### Search over biaxial strain in the (0001) plane for a target in-plane stress of Hf3Al3C5 (P6_3/mmc)

We search for the biaxial strain in the (0001) plane that brings the in-plane stress of Hf3Al3C5 (P6_3/mmc) to 6.52 GPa ± 0.70 GPa, using CHGNet 0.3.0 in the chgnet package. Calculations are available only at -2, -1, +1 and +2 %.

A first calculation at -1 % returns -2.94 GPa.

The current value is too low. It is known that more stretching needs more tensile stress. Accordingly, +1 % comes next and yields 3.43 GPa.

A linear estimate from the last two points gives about +2.0 %. The closest setting available, +2 %, gives 6.55 GPa.

That matches the target of 6.52 GPa within the tolerance, and the search stops here.